### Which biaxial strain in the (001) plane gives CaCl2 (fluorite) the band gap we want?

At which biaxial strain in the (001) plane does the band gap of CaCl2 (fluorite) reach 8.42 eV, to within 0.01 eV? Calculations with GLLB-SC in GPAW 26.7.0 can answer that. Before these calculations, the crystal structures had been relaxed with PBEsol. The search is confined to 0, +1, +2 and +3 %, as these are the only settings at which runs can be made.

To begin with, a calculation at 0 % yields 8.46 eV. With the first run at a limit of the range and its value too high, the remaining candidates all lie on one side. Trying +1 % next gives 8.40 eV. Neither 0 % nor +1 % lands within the tolerance, although these neighbouring settings give results on either side of 8.42 eV. The nearer one is +1 %, with 8.40 eV. Interpolating in a straight line, the target would be reached at about +0.7 %.